This search looks among 12 films that contain sulfur for an ionisation energy of 4.74 eV within 0.05 eV. Candidates are taken one by one, and each is calculated with PBE in VASP.

The band gap of each candidate is known from earlier calculations and is listed in the table below.

| candidate | crystal structure | film | band gap (eV) |
|---|---|---|---|
| CaSO4(110) | F-43m | 9.1 Å | 3.990 |
| PbS(10-10) | P6_3mc | 3.6 Å | 0.860 |
| La2S2O(010) | Pnma | 4.1 Å | 2.743 |
| CdS(10-10) | wurtzite | 3.6 Å | 1.973 |
| MgCd4TeS4(100) | I-4m2 | 8.6 Å | 1.141 |
| Zn4CdSe4S(100) | Imm2 | 8.2 Å | 1.799 |
| Zn4CdTeS4(11-20) | R3m | 8.0 Å | 1.711 |
| SnPb4S5(100) | I4/mmm | 4.2 Å | 1.627 |
| SnS(110) | Pnma | 7.6 Å | 1.082 |
| Mg5Te2S3(100) | I-4m2 | 4.3 Å | 1.810 |
| ZnCd3Se2S2(010) | Cm | 4.2 Å | 2.095 |
| Zn5TeS4(100) | I-4m2 | 7.9 Å | 1.371 |

Earlier results for films that contain sulfur show that those with a larger band gap mostly have a higher ionisation energy, and we use this to guide the choice.

The search begins with PbS(10-10), for which the ionisation energy is 4.24 eV. Since the result is below the target, the next candidate should have a larger band gap. We choose SnPb4S5(100) (1.627 eV), which gives 4.75 eV. With this result inside the tolerance, the search stops here, after two runs.